We want to find, among 11 crystals that contain silicon, one whose minimum direct gap is 1.339 eV to within 0.070 eV. Each candidate is calculated in turn with WC in FLEUR. Structure relaxation was done separately with PBE before the calculations shown here. We already have the mean atomic mass for all candidates, and it is listed here.

| candidate | structure | mean atomic mass (u) |
|---|---|---|
| Si5SnC6 | P31m | 27.6 |
| TiSiO4 | Cmmm | 23.3 |
| OsSi | P2_13 | 109.2 |
| ZrSiO4 | Cmmm | 30.6 |
| HfSi2GeO8 | P2/m | 36.3 |
| Si11Ge | P-4m2 | 31.8 |
| SiGeO4 | Cmmm | 27.5 |
| Si3CO8 | Cmmm | 18.7 |
| HfSi3C4 | P3m1 | 38.8 |
| SiTeO4 | Cmmm | 36.6 |
| MgSiN2 | P3m1 | 20.1 |

To pick candidates, we rely on what earlier results for crystals that contain silicon show: those with a higher mean atomic mass mostly have a smaller minimum direct gap.

A first calculation for Si5SnC6 gives a minimum direct gap of 2.365 eV.

The target lies below this value. The next crystal should have a higher mean atomic mass, and SiTeO4, at 36.6 u, is chosen. Its result is 0.930 eV.

From a straight line through the previous two points, the target should correspond to a mean atomic mass near 34.0 u. Si11Ge, with 31.8 u, is the closest candidate left and comes out at 0.562 eV.

With Si11Ge the value moved the wrong way, so factors other than the mean atomic mass must play a part. The search goes on. Because the result is too low, we choose ZrSiO4 next, whose mean atomic mass of 30.6 u is lower. Its value is 1.342 eV.

This crystal therefore fulfils the search, which ends after four runs.